### Finding the pressure at which Na3InF6 (Fm-3m) reaches a given band gap

Using PBEsol in Quantum ESPRESSO, we search for the pressure at which the band gap of Na3InF6 (Fm-3m) lies within 0.040 eV of 4.897 eV. Runs are available only at 0, 5, 10 and 20 GPa, and no intermediate settings may be used.

At 5 GPa, the starting point, the result is 5.007 eV. The value is above the target. Since one run alone does not show the direction, we try 20 GPa next and obtain 5.293 eV.

A linear estimate from the last two points puts the target at roughly −0.8 GPa, so the next run is at 0 GPa, the nearest setting we can use. It yields 4.824 eV. The search therefore ends without a setting that satisfies the tolerance. Between the neighbouring settings 0 GPa and 5 GPa the result passes through the target of 4.897 eV, but neither run lands close enough to it. The best we can offer is 0 GPa, with 4.824 eV. Interpolating linearly between the two results, we would expect to reach the target at about 2.0 GPa.

All of the runs described above appear in the following table, kept in their original order.

```
pressure (GPa),band gap (eV)
5,5.007
20,5.293
0,4.824
```